Among 12 films that contain cadmium, one was sought whose work function came to 4.903 eV, to within 0.080 eV. The candidates were calculated one by one with LDA, using VASP 6.6.1.

Values of the mean nearest-neighbour distance, known for each candidate from earlier work, are given in the table below.

```
candidate            crystal structure                     film  mean nearest-neighbour distance (Å)
LaDyZnCd(110)                    F-43m                    5.2 Å                                2.955
Mg3Cd3Sn2(0001)                      –  10 Å, Cd at the surface                                3.066
SrLa2Mg3Sc3Cd3(110)                  –   8 Å, La at the surface                                3.032
Cd3CuO4(110)                         –  14 Å, Cu at the surface                                2.051
Ba2SrMg3Sc3Cd3(110)                  –   8 Å, Ba at the surface                                3.029
Cd2SeS(110)                     P4/mmm                    8.2 Å                                2.675
Mg9CdHg2(111)                        –   8 Å, Hg at the surface                                3.020
Mg2CdSn3(100)                        –  11 Å, Cd at the surface                                2.896
Mg9CdAg2(111)                        –   8 Å, Ag at the surface                                2.984
Mg3Cd(111)                  Cu3Au type                    5.0 Å                                3.059
Mg9CdBi2(111)                        –   8 Å, Bi at the surface                                3.052
Cd3NiO4(110)                         –  14 Å, Ni at the surface                                2.036
```

Among films that contain cadmium, a larger mean nearest-neighbour distance had mostly gone with a smaller work function in earlier results. The choice of candidates followed this trend.

The first crystal calculated was LaDyZnCd(110). Its work function came out at 3.376 eV. As the value was below the target, Cd3CuO4(110) was calculated next, having a smaller mean nearest-neighbour distance, 2.051 Å. It gave 5.957 eV. Since the result was too high, the search moved to Cd2SeS(110), a crystal with a larger mean nearest-neighbour distance of 2.675 Å. Its value was 5.273 eV. As the value was above the target, Mg2CdSn3(100) was calculated next, having a larger mean nearest-neighbour distance, 2.896 Å. It gave 4.330 eV. After four runs, the search was brought to a close with no crystal found. The results gathered up to that point, read according to the guiding rule, placed the mean nearest-neighbour distance of the sought crystal between 2.675 Å and 2.896 Å. No remaining candidate had a value in that interval, and the closest result had been 5.273 eV for Cd2SeS(110).